### Band gap of Si3Ge3N8 (Pm) and the biaxial strain in the (100) plane required for a given value

The band gap of Si3Ge3N8 (Pm) is to be brought to 3.41 eV, within 0.01 eV, by adjusting the biaxial strain in the (100) plane. Each run is a PBEsol calculation in VASP. The settings open to calculation are restricted to -1.5, -1, -0.5 and 0 %.

Starting at 0 %, one obtains 3.27 eV.

The search began at the end of the range. That first value was too low. So the remaining settings all lie on one side. Next comes −1 %, which gives 3.39 eV.

Since the last step helped but fell short, the setting is taken further, to −1.5 %, where the result is 3.41 eV.

The result meets the target within the tolerance, and the search stops here, after three runs.